Target: lattice parameter a of NaH (rock salt) equal to 5.578 Å (tolerance 0.040 Å). Varied: share of Na replaced by K. Method: PBEsol, VASP. The data set contains runs at 0, 25, 50, 75 and 100 % and at no other settings.

A first calculation at 50 % gives 5.267 Å.

The result is too low. A second point at 25 % is needed to establish the direction. It gives 5.057 Å.

Since the last step went the wrong way, 100 % is tried on the other side. Result: 5.604 Å.

The result matches 5.578 Å within the tolerance. The search ends after three runs.

The interpolated setting for exactly 5.578 Å is about 96.1 %.

The runs described above are listed below in the order in which they were made.

```
share replaced (%)  a (Å)
50                  5.267
25                  5.057
100                 5.604
```